At which pressure does the lattice parameter a of Ti3Al2Mo3C4 (P3m1) reach 3.039 Å, within 0.003 Å? We answer this with calculations using PET-OMat-S in UPET. Runs are available at 0, 2.5, 5, 7.5 and 10 GPa and at no other settings.

The first run, at 0 GPa, gives 3.056 Å. Our current value is too high. Because pressure usually shortens the lattice parameters, the next run uses 2.5 GPa, and the result is 3.040 Å. That is within the tolerance, and no further runs are needed.